# Matching a target net spin moment per atom within a set of crystals that contain cobalt

Among 11 crystals that contain cobalt, the goal is a net spin moment per atom of 0.24 μB, within 0.02 μB. Candidates are calculated individually with WC using SIESTA 5.4.2.

The volume per atom values below come from earlier calculations, one for each candidate.

```json
[
  {"candidate": "TiCo (CsCl type)", "volume per atom (Å³)": 12.711},
  {"candidate": "CoNi2Sn (F-43m)", "volume per atom (Å³)": 12.529},
  {"candidate": "Co3SnC (Pm-3m)", "volume per atom (Å³)": 11.101},
  {"candidate": "Al2CoAg (P4/mmm)", "volume per atom (Å³)": 13.833},
  {"candidate": "Li2CoGeO4 (P2/m)", "volume per atom (Å³)": 8.941},
  {"candidate": "CoCu2Sn (Heusler)", "volume per atom (Å³)": 13.348},
  {"candidate": "CoNiRu2 (P2/m)", "volume per atom (Å³)": 12.459},
  {"candidate": "Li2HfCoP2 (P-4m2)", "volume per atom (Å³)": 15.840},
  {"candidate": "Co3Bi2S2 (C2/m)", "volume per atom (Å³)": 17.482},
  {"candidate": "MnFeCo3Pd3 (R-3m)", "volume per atom (Å³)": 12.691},
  {"candidate": "Ba2MnCoO5 (P4/mmm)", "volume per atom (Å³)": 13.255}
]
```

For crystals that contain cobalt, earlier results show that those with a larger volume per atom mostly have a smaller net spin moment per atom. That helps decide which candidate to try next.

First up is Co3SnC, and its net spin moment per atom is 0.31 μB.

The value is above the target. A crystal with a larger volume per atom is needed, so I took CoNi2Sn (volume per atom of 12.529 Å³), and it gives 0.23 μB.

That is within tolerance, so this crystal is the answer to the search.